# Reaching a chosen strain normal to the plane in TaNbMoP3 (R3) by adjusting biaxial strain in the (10-10) plane

The question here concerns TaNbMoP3 (R3): what biaxial strain in the (10-10) plane brings its strain normal to the plane to 0.7 %, give or take 0.1 %? Calculations with PBEsol, carried out in VASP, provide the answer. The calculations, however, can only be carried out at -1.6, -0.8, +0.8 and +1.6 %, and at no other settings.

The search opens with a run at +1.6 %, and the result is -1.3 %.

The result up to this point is too low. It is known that a crystal that is stretched in a plane usually gets thinner across it, so the setting has to be shifted accordingly, and with -0.8 % the calculation gives 0.8 %.

Since this is within the tolerance, no further runs are needed, and the search ends after two runs.